My aim in this section is to find the pressure at which CuAgCl2 (P-4m2) attains a density of 4.976 g/cm³, to within 0.020 g/cm³. The calculations were done with PBEsol, using VASP. The available data are limited to the settings 0, 1, 2, 3 and 4 GPa.

The run at 0 GPa, with which I began, gives 4.661 g/cm³. It is known that pressure raises the density. With the current value too low, this points me towards 2 GPa, where the result is 4.874 g/cm³.

From the last two runs, a linear estimate puts the target at roughly 3.0 GPa. At 3 GPa, the nearest available setting, the result is 4.990 g/cm³. That is close enough to 4.976 g/cm³, and the search is complete.